We want to know the biaxial strain in the plane normal to [001] for which the pressure of Y (hcp) comes to 0.3 GPa within 0.1 GPa. Calculations with PBE, carried out in the unnamed plane-wave code, will tell us. The set of possible settings is fixed: runs can be made at -3, -2.5, -2, -1.5, -1, -0.5, +0.5, +1, +1.5 and +3 %, but not at any other value.

A first run at +1 % gives a value of -0.6 GPa. Since the value is too low and stretching a crystal lowers the pressure in it, there is no need to test settings on the other side. The next run, at -1 %, produces 0.6 GPa. The linear estimate based on the last two runs is about -0.50 %. Since -0.5 % is the nearest setting we have, we run there and find 0.3 GPa. This lies within the tolerance of the target, so the search ends here.